For TaAlO4 (P-4m2), the pressure is sought at which the band gap equals 3.23 eV within 0.01 eV. All runs use PBE in CP2K. Runs exist for 0, 4, 8, 12 and 16 GPa only.

The first run, at 0 GPa, gives 3.06 eV.
Too low a value at the very first setting, which lies at one end of the range, leaves settings on one side only. Of these, 8 GPa is tried next and gives 3.15 eV.
On a straight line through the previous two results the target falls at about 15.1 GPa. Running at 16 GPa, the nearest setting, gives 3.23 eV.
That result meets the target of 3.23 eV within the tolerance, so no further runs are needed.

Listed in order of execution, the runs are as follows.

| pressure (GPa) | band gap (eV) |
|---|---|
| 0 | 3.06 |
| 8 | 3.15 |
| 16 | 3.23 |